This entry records a search over isotropic strain for CsPbCl3 (cubic perovskite). The target is a band gap of 2.04 eV, within 0.02 eV, and each run is a PBEsol calculation in the unnamed plane-wave code. The available runs cover -1.23, 0, +1.32 and +1.77 % and nothing in between.

I start at 0 % and get 1.83 eV.

That is too low, and one run does not tell me which way to go, so I try -1.23 % next. It gives 1.66 eV.

A linear estimate gives about +1.52 %. The nearest available setting is +1.32 %, and there the value is 2.00 eV.

A straight line through the last two runs reaches the target at about +1.62 %. The nearest setting available is +1.77 %, which gives 2.05 eV.

That is within the tolerance, so I ended the search here after four runs.